**A search over films with (11-20) faces for a set electron affinity**

This example searches among 13 films with (11-20) faces. The goal is an electron affinity of 3.634 eV, within 0.040 eV. Each run calculates one candidate with PW91 in GPAW. All structures were first relaxed. This was done with PBE. Each candidate's band gap is known from earlier calculations and is shown in the table.

\begin{tabular}{lrrr}
\hline
candidate & crystal structure & film & band gap (eV) \\
\hline
Al4Ga6Sb5As5(11-20) & – & 9 Å, As at the surface & 0.770 \\
AgBiS2(11-20) & R-3m & 4.0 Å & 1.383 \\
Cd2Si2BiAs3(11-20) & – & 8 Å, Bi at the surface & 0.233 \\
AlGa2Sb3(11-20) & P3m1 & 4.4 Å & 1.155 \\
Ga2PN(11-20) & P3m1 & 5.3 Å & 0.976 \\
Mg2SeS(11-20) & P3m1 & 8.3 Å & 3.067 \\
Zn2TeSe(11-20) & R3m & 6.3 Å & 1.721 \\
Al2Ga3Sb5(11-20) & – & 9 Å, Sb at the surface & 0.776 \\
ZnCd2Te3(11-20) & P3m1 & 9.2 Å & 1.435 \\
MgZnTe2(11-20) & P3m1 & 8.9 Å & 2.193 \\
NaHClF(11-20) & R3m & 10.2 Å & 4.775 \\
GaInS3(11-20) & R3c & 9.7 Å & 0.915 \\
In2BiSb(11-20) & R3m & 7.2 Å & 0.265 \\
\hline
\end{tabular}

To choose, we look at earlier results for films with (11-20) faces. There, a smaller electron affinity mostly goes with a larger band gap.

1. We start with GaInS3(11-20). The result is 5.409 eV.
2. The value is above the target. The next candidate should have a larger band gap. We take NaHClF(11-20), whose band gap is 4.775 eV. The result is 2.216 eV.
3. A straight line through the last two results puts the target at a band gap of about 3.061 eV. Of the crystals left, Mg2SeS(11-20) comes nearest, with 3.067 eV. It gives 3.350 eV.
4. Draw a straight line through the last two points. It meets the target near a band gap of 2.639 eV. The closest remaining candidate is MgZnTe2(11-20) (2.193 eV). The result is 3.478 eV.
5. A linear estimate from the last two results gives a band gap of about 1.128 eV. Among the crystals left, AlGa2Sb3(11-20) is nearest, at 1.155 eV. There we get 3.631 eV.

So this is the crystal we wanted. The search took five runs.